**Selection of a crystal with a target formation energy from crystals that contain aluminium**

The question addressed here is which of 11 crystals that contain aluminium has a formation energy of -0.51 eV/atom, within 0.03 eV/atom. The formation energy is calculated with r2SCAN in GPAW, one candidate at a time. Values of the mean nearest-neighbour distance, known from earlier calculations, are tabulated below for all candidates.

```json
[
  {"candidate": "AlGa2As3", "structure": "P3m1", "mean nearest-neighbour distance (Å)": 2.4575},
  {"candidate": "InAlSb2", "structure": "C222", "mean nearest-neighbour distance (Å)": 2.8734},
  {"candidate": "Al2Ga3InSb6", "structure": "P3m1", "mean nearest-neighbour distance (Å)": 2.6749},
  {"candidate": "Al5AsP4", "structure": "I-4", "mean nearest-neighbour distance (Å)": 2.3812},
  {"candidate": "AlW", "structure": "Cmmm", "mean nearest-neighbour distance (Å)": 2.6907},
  {"candidate": "Al6CoPtIr4", "structure": "P4/mmm", "mean nearest-neighbour distance (Å)": 2.5747},
  {"candidate": "AlAg", "structure": "CsCl type", "mean nearest-neighbour distance (Å)": 2.7724},
  {"candidate": "AlCo", "structure": "P2_13", "mean nearest-neighbour distance (Å)": 2.3613},
  {"candidate": "Sc2Al", "structure": "P6_3/mmc", "mean nearest-neighbour distance (Å)": 2.9097},
  {"candidate": "AlNi", "structure": "R-3m", "mean nearest-neighbour distance (Å)": 2.4880},
  {"candidate": "Al5Ni", "structure": "P4/mmm", "mean nearest-neighbour distance (Å)": 2.6381}
]
```

Within crystals that contain aluminium, earlier results show a higher formation energy mostly accompanying a larger mean nearest-neighbour distance, which guides the selection.

For AlAg, the first candidate, the calculated formation energy is 0.08 eV/atom.

As the value exceeds the target, the next candidate is chosen with a smaller mean nearest-neighbour distance. This is AlGa2As3 (2.4575 Å), which yields -0.52 eV/atom.

The result matches the target of -0.51 eV/atom, so this is the crystal that was looked for.